## Matching a desired lattice parameter a across crystals of space group Fm-3m that contain oxygen

Among 10 crystals of space group Fm-3m that contain oxygen, we searched for one with a lattice parameter a of 8.195 Å, within 0.020 Å, calculating one candidate at a time with the unnamed plane-wave code at the PBE level.

The table below gives the known mean atomic mass for all candidates.

```json
[
  {"candidate": "Ba2ZnMoO6", "mean atomic mass (u)": 53.2},
  {"candidate": "Sr2MgWO6", "mean atomic mass (u)": 47.9},
  {"candidate": "Sc2ZrCoO6", "mean atomic mass (u)": 33.6},
  {"candidate": "Ba2FeMoO6", "mean atomic mass (u)": 52.2},
  {"candidate": "LiOsSn2O6", "mean atomic mass (u)": 53.1},
  {"candidate": "ZrHfCd2O6", "mean atomic mass (u)": 59.1},
  {"candidate": "ScTaPb2O6", "mean atomic mass (u)": 73.6},
  {"candidate": "KTi2BiO6", "mean atomic mass (u)": 44.0},
  {"candidate": "Ba2TiPbO6", "mean atomic mass (u)": 62.6},
  {"candidate": "Ba2NaReO6", "mean atomic mass (u)": 58.0}
]
```

For crystals of space group Fm-3m that contain oxygen, earlier results indicate that the lattice parameter a is mostly larger where the mean atomic mass is higher. We use this to guide the choice.

1. A first calculation for Sc2ZrCoO6 gives 7.710 Å.
2. With the result below the target, we turned to Ba2NaReO6, whose mean atomic mass of 58.0 u is higher, and found 8.378 Å.
3. On a linear estimate, the target should be met at a mean atomic mass near 51.3 u. Ba2FeMoO6, with a mean atomic mass of 52.2 u, is the nearest of the remaining crystals and gives 8.127 Å.
4. A linear estimate from the last two results places the target near a mean atomic mass of 53.8 u. The closest remaining candidate is Ba2ZnMoO6, with 53.2 u. It gives 8.180 Å.

This crystal is therefore the one that was looked for, and the search ends after four runs.